At what biaxial strain in the (100) plane does the density of ZnCdMo2O8 (P2) reach 5.545 g/cm³, to within 0.010 g/cm³? Calculations with PET-OMat-S in UPET 0.3.1 answer the question. The choice is limited, as the calculations can be carried out only at -0.8, 0, +0.8 and +1.6 %.

Starting at 0 %, we obtain 5.621 g/cm³. So far the value is too high. Since stretching a crystal usually lowers its density, the next setting to try is +0.8 %, which gives 5.570 g/cm³. Since the last step helped but did not reach the target, the following run is further along, at +1.6 %, with a result of 5.516 g/cm³. No available setting hits the target. The neighbouring settings +0.8 % and +1.6 % bracket 5.545 g/cm³, yet both miss it by more than the tolerance allows. The nearest result comes from +0.8 %, with 5.570 g/cm³. Interpolating linearly between them puts the target at roughly +1.17 %.